Using HSE06 in VASP, we searched for the strain along [0001] under uniaxial stress at which BaBiO3 (R-3) has a band gap of 1.010 eV, within 0.004 eV. Only -3, -2, -1 and 0 % are available as settings for the runs.

A first calculation at -3 % yields 1.069 eV. An extreme setting was tried first. It gave a value that was too high, which left settings on one side only. The second run, with -2 %, gave 1.038 eV. From a straight line through the last two results, the target lies at about -1.1 %. At -1 %, the closest setting, the value is 1.007 eV. This meets the target within the tolerance. The search required three runs.

All runs described above are collected in the following table, in order.

```
strain (%)  band gap (eV)
-3                  1.069
-2                  1.038
-1                  1.007
```